We look for the biaxial strain in the (110) plane that brings the minimum optical phonon frequency of Si (diamond) to 516.64 cm⁻¹, to within 1.00 cm⁻¹, calculating with PBEsol in VASP 6.6.1. Calculations were possible only at -1.6, -0.8, +0.8 and +1.6 %.

We start at +0.8 %, which gives 499.95 cm⁻¹. The result falls short of the target, and one run gives no direction, so the next run is at -1.6 %. It gives 516.66 cm⁻¹. With this result inside the tolerance, we can stop the search.